There are 13 crystals that contain antimony to choose from, and the goal is a density of 4.0 g/cm³ within 0.1 g/cm³. Candidates are calculated in turn with LDA in CP2K 2026.2.

The mean atomic mass is already known for every candidate and is listed below.

| candidate | mean atomic mass (u) |
|---|---|
| Al3SbAs2 (I-4m2) | 58.76 |
| Al4In2Sb5N (P3m1) | 80.03 |
| Al2In2SbP3 (Pm) | 62.29 |
| In2SbP (R3m) | 95.59 |
| GaSbN2 (P3m1) | 54.87 |
| Rb2AgSbCl6 (Fm-3m) | 61.33 |
| KHgSb (P6_3/mmc) | 120.48 |
| Ca2SbI (R-3m) | 82.20 |
| BiSbS3 (Cm) | 85.38 |
| Ga4SbAs2P (Pmm2) | 72.68 |
| Al4Sb3P (Pmm2) | 63.02 |
| B3SbAsP (P3m1) | 43.35 |
| Mg2SbS2 (P6_3/mmc) | 46.90 |

For crystals that contain antimony, earlier results link a higher mean atomic mass to a higher density in most cases. This is used to pick the next candidate.

1. Starting with Al4In2Sb5N, the calculated density is 5.0 g/cm³.
2. The last result lies above the target. Going to a lower mean atomic mass, the choice is Al3SbAs2 with 58.76 u, giving 4.0 g/cm³.

This is close enough to 4.0 g/cm³, and the search ends here after two runs.